Our question is which of 9 crystals of space group R3 that contain oxygen has a band gap equal to 2.9 eV, within a tolerance of 0.1 eV. We answer it by calculating one candidate at a time, with PBE in SIESTA. The following table gives the formation energy for every candidate. These values were obtained in earlier calculations.

\begin{tabular}{lr}
\hline
candidate & formation energy (eV/atom) \\
\hline
YIn3O6 & -2.1250 \\
NaLiHfWO6 & -2.5974 \\
YAl3O6 & -3.1817 \\
Li2NbSbO6 & -1.9900 \\
YGa3O6 & -2.2939 \\
Li2HfWO6 & -2.6447 \\
Mn2BiSbO6 & -1.5347 \\
ZrHfCd2O6 & -2.5049 \\
LaYAlGaO6 & -3.0200 \\
\hline
\end{tabular}

For crystals of space group R3 that contain oxygen, earlier results suggest a simple rule: where the formation energy is higher, the band gap is mostly smaller. We let this rule guide the search.

To begin with, we calculate Mn2BiSbO6 and find a band gap of 0.0 eV. Because this is too low, the next run is for NaLiHfWO6, a crystal with a lower formation energy (-2.5974 eV/atom). It yields 2.7 eV. A straight line through the last two results places the target at a formation energy of about -2.6761 eV/atom. Of the remaining candidates, Li2HfWO6 comes nearest, with -2.6447 eV/atom, and it gives 3.0 eV. Its value matches the target of 2.9 eV within the tolerance, so this crystal is the one we sought.